The search covers 10 crystals that contain oxygen, looking for one with a density of 5.6 g/cm³, within 0.2 g/cm³. Each candidate is calculated separately with PBEsol in VASP 6.6.1. The mean atomic masses of all candidates are known from the start:

| candidate | structure | mean atomic mass (u) |
|---|---|---|
| NdClO | Cmme | 65.23 |
| LiCoO2 | R-3m | 24.47 |
| CdFeC2O6 | R-3 | 28.83 |
| Pt2SeO | P4/mmm | 121.28 |
| AuSbP2O7 | C2 | 44.79 |
| KLiTa2O6 | Pmm2 | 50.39 |
| TiTaGe2O6 | P4/mmm | 47.01 |
| ZnHgSeO | P3m1 | 90.23 |
| BaCaZr2O6 | Pm | 45.59 |
| ZrHfSnPb3O9 | Cm | 76.93 |

Within crystals that contain oxygen, earlier results link a higher mean atomic mass to a higher density in most cases. That link steers the choice. First up is Pt2SeO, which gives 13.5 g/cm³. Since the result is too high, the search turns to CdFeC2O6, whose mean atomic mass is lower at 28.83 u. Its result is 4.6 g/cm³. The last two results, taken along a straight line, suggest a mean atomic mass of about 39.22 u. Among the remaining candidates, AuSbP2O7 with 44.79 u lies closest. Its result is 5.5 g/cm³. That is close enough to the target to end the search, after three runs, with this crystal.